## Finding the share of S replaced by Se that gives Mo4Te5S3 (Cm) a target band gap

For Mo4Te5S3 (Cm), find the share of S replaced by Se that gives a band gap of 0.27 eV, within 0.01 eV. Method LDA, program GPAW. Structures were relaxed beforehand with r2SCAN+rVV10. Only 0, 33.3, 66.7 and 100 % are available as settings.

First run at 66.7 %: 0.41 eV.

The result is too high. To find the direction, a run at 100 % follows: 0.55 eV.

A straight line through the last two results points to about 33 %. 33.3 % is the nearest setting and gives 0.36 eV.

A straight line through the last two runs reaches the target near 2 %. The nearest available setting is 0 %, which gives 0.27 eV.

This lies within tolerance. No further runs are needed.